Calculations with PET-MAD-S 1.6 in UPET were used to find, among 16 crystals that contain oxygen, one whose mean nearest-neighbour distance is 2.0546 Å, within 0.0100 Å. One candidate was calculated at a time. For each candidate, the mean atomic mass, which was known beforehand, is given in the following table.

| candidate | structure | mean atomic mass (u) |
|---|---|---|
| GeSn3O8 | Immm | 46 |
| Ba2ZrSnO6 | Fm-3m | 58 |
| Li2TaNbO6 | C2 | 38 |
| ZrHfNb2O8 | Amm2 | 49 |
| ZrWO4 | Pc | 57 |
| Ba2TiMoO6 | P4/mmm | 51 |
| Ba2ZrTiO6 | Pmm2 | 51 |
| GeO2 | fluorite | 35 |
| Sr2Li2Mg2O5 | P-3m1 | 29 |
| Sc2HfGeO7 | Cm | 41 |
| MgO | Pm-3n | 20 |
| LaTaO4 | P2/c | 64 |
| Hf3TiO8 | P4/mmm | 59 |
| Ca3PbO | Pm-3m | 69 |
| HfTiO4 | P2_1 | 48 |
| SiO2 | Pbcn | 20 |

For crystals that contain oxygen, a higher mean atomic mass has been found in earlier results to go mostly with a larger mean nearest-neighbour distance. The choice was guided by this.

1. First, Ba2TiMoO6 was calculated, with a result of 2.1601 Å.
2. To bring the result down, Sc2HfGeO7 was taken next, as its mean atomic mass of 41 u is lower. It gave 1.8765 Å.
3. Too low a result was obtained, and the next candidate, ZrHfNb2O8, was picked for its higher mean atomic mass of 49 u. Its result is 2.0529 Å.

This lies within the tolerance, and the search was stopped after three runs, with this crystal as the result.